Sought: the biaxial strain in its plane at which SnSb2Te4 (single layer) has a band gap of 0.532 eV, within 0.010 eV. Calculations with PBE in FLEUR MaX-R8.1. Before these calculations, all structures were relaxed with PBEsol. Only the settings -1.5, 0, +1.5 and +3 % are available for runs.

At +3 % the value is 0.406 eV. With the value from the extreme setting too low, the search moves inward to +1.5 %, which gives 0.537 eV. The search is complete after two runs, as this result lies within tolerance.